Among 10 crystals of space group R3m, the task is to find a crystal whose band gap is 0.43 eV to within 0.05 eV. The band gap is calculated with AM05, in Quantum ESPRESSO, candidate by candidate. The geometries used were relaxed with PBEsol in advance.

Known values of mean atomic mass for all candidates are as follows.

\begin{tabular}{lr}
\hline
candidate & mean atomic mass (u) \\
\hline
Cd5Te4Se & 115 \\
CoCuPt2 & 128 \\
Zn5Se2S3 & 58 \\
CdZnS2 & 60 \\
Si3Ge & 39 \\
Cd5Se2S3 & 82 \\
ScAl2GaN4 & 28 \\
AlInP2 & 51 \\
Hg5Se2S3 & 126 \\
GaInP2 & 62 \\
\hline
\end{tabular}

In crystals of space group R3m, as earlier results show, a smaller band gap mostly accompanies a higher mean atomic mass. The search uses this as a guide. Candidate one is CoCuPt2: 0.00 eV. As the value is below the target, Cd5Te4Se is chosen next for its lower mean atomic mass of 115 u. It yields 0.41 eV. The search ends with this crystal, which meets the target after two runs.